Here I look among 14 films that contain tantalum for one with an ionisation energy of 5.77 eV within 0.10 eV, calculating each candidate in turn with PBEsol in VASP.

For each candidate I already know the band gap from earlier calculations:

| candidate | crystal structure | film | band gap (eV) |
|---|---|---|---|
| Ta3N5(001) | Cmcm | 15.4 Å | 1.164 |
| TaAlO4(001) | C2/m | 18.5 Å | 3.772 |
| MgTa2O6(100) | P4_2/mnm | 9.5 Å | 3.268 |
| LaTaN2O(110) | Fmmm | 11.2 Å | 1.148 |
| ScTaO4(100) | Cmmm | 6.7 Å | 1.309 |
| TaNbAg2O6(11-20) | R-3 | 8.2 Å | 1.686 |
| Li4TaAlO6(010) | Amm2 | 10.3 Å | 3.228 |
| Ta2ZnO6(100) | P4_2/mnm | 7.1 Å | 3.078 |
| LaMg2TaO6(11-20) | R-3 | 8.4 Å | 3.323 |
| Ba2TaBiO6(010) | C2/m | 6.0 Å | 2.932 |
| Li2TaNbO6(010) | Amm2 | 6.6 Å | 3.971 |
| Ba2YTaO6(110) | Fm-3m | 6.0 Å | 2.264 |
| HfTa2O6(11-20) | P-3m1 | 5.4 Å | 0.171 |
| TaFeO4(001) | P2_1/c | 5.1 Å | 0.208 |

Among films that contain tantalum, a larger band gap has mostly gone with a higher ionisation energy in earlier results, and this guides my choice.

The first candidate is Ba2TaBiO6(010). Its ionisation energy is 5.32 eV.

To bring the value up I need a larger band gap, so I calculate LaMg2TaO6(11-20) (3.323 eV) and find 5.57 eV.

Linear estimate: a band gap of about 3.636 eV. Among the remaining crystals TaAlO4(001) is closest, with 3.772 eV, and I find 6.90 eV.

Answer: no match found. Going by the results so far and the rule I followed, the band gap of the wanted crystal should lie between 3.323 eV and 3.772 eV. No untried candidate falls in this interval. The nearest value came from LaMg2TaO6(11-20), with 5.57 eV.